Selecting from crystals that contain titanium by density

This section describes a search among 10 crystals that contain titanium for a density of 4.4 g/cm³, within a tolerance of 0.2 g/cm³. Each candidate was calculated in turn with PBEsol as implemented in VASP 6.6.1. The mean atomic mass of every candidate is known in advance and is listed below.

| candidate | mean atomic mass (u) |
|---|---|
| Ti2TaAl12Mo (P4/mmm) | 43.53 |
| TiGeO3 (P4mm) | 33.70 |
| ZrTi2VSi2Ge2 (Pmm2) | 54.92 |
| TiMoSi3Ge (Amm2) | 50.12 |
| TiMoSi2 (Imm2) | 50.00 |
| Ti2TaNbCo12 (I4/mmm) | 67.30 |
| TiMoN2O2 (C2/m) | 33.97 |
| Zr3HfTiN5 (Imm2) | 57.01 |
| TiC (zinc blende) | 29.94 |
| ZrTiSn2S8 (C2/m) | 52.75 |

In earlier results for crystals that contain titanium, the mean atomic mass and the density mostly rise together, so that a higher mean atomic mass goes with a higher density. We use this to pick candidates.

The search begins with TiMoSi2. Its density is 5.8 g/cm³.

Too high a value calls for a lower mean atomic mass. The next candidate is Ti2TaAl12Mo, at 43.53 u, and it gives 4.7 g/cm³.

Since the result is too high, we moved to a lower mean atomic mass and calculated TiMoN2O2 (33.97 u), obtaining 4.5 g/cm³.

This crystal therefore meets the requirement, and no further candidates need to be calculated.